SnS2 (CdI2 type): the strain along [1-100] under uniaxial stress required for a prescribed minimum direct gap

We sought the strain along [1-100] under uniaxial stress at which the minimum direct gap of SnS2 (CdI2 type) reaches 1.749 eV, within 0.010 eV, using PBEsol+D3 calculations in PySCF. Structural relaxation preceded these calculations and was done with PBE+D3(BJ). Runs can be carried out only at -3.6, -2.4, -1.2 and 0 %, with no intermediate settings.

A first calculation at -1.2 % gives a value of 1.652 eV. This is too low, and since a single run does not show which direction to take, a second run was made at -2.4 %, giving 1.755 eV. Since this is within the tolerance, the search is complete after two runs.